## Selection from crystals of space group C2/m by density

It was to be found which of 13 crystals of space group C2/m reaches a density of 2.75 g/cm³, within 0.20 g/cm³. For this, the candidates were calculated one at a time with r2SCAN+rVV10, using VASP 6.6.1.

The mean atomic mass is already known for every candidate and is listed below:

| candidate | mean atomic mass (u) |
|---|---|
| Ge2OF2 | 39.85 |
| Pb2OF2 | 93.68 |
| HfSeS | 96.51 |
| TiSn2Se6 | 84.35 |
| CuCl2 | 44.82 |
| Co3PdPt2O6 | 64.11 |
| PdGeTe3 | 112.37 |
| VPt2Te6 | 134.08 |
| Sn2OF2 | 58.28 |
| FeCo2Ni | 58.10 |
| In2Si2O7 | 36.16 |
| MnPS4 | 35.69 |
| SnBiSbTe4 | 137.12 |

Among crystals of space group C2/m, earlier results indicate that the density is mostly higher where the mean atomic mass is higher. This served as a guide in the search. For HfSeS, the first candidate, the density came out as 6.70 g/cm³. The result exceeded the target, and MnPS4, whose mean atomic mass was 35.69 u, was chosen for its lower mean atomic mass. It gave 2.88 g/cm³. This lies within the tolerance, and the search was stopped after two runs, with this crystal as the result.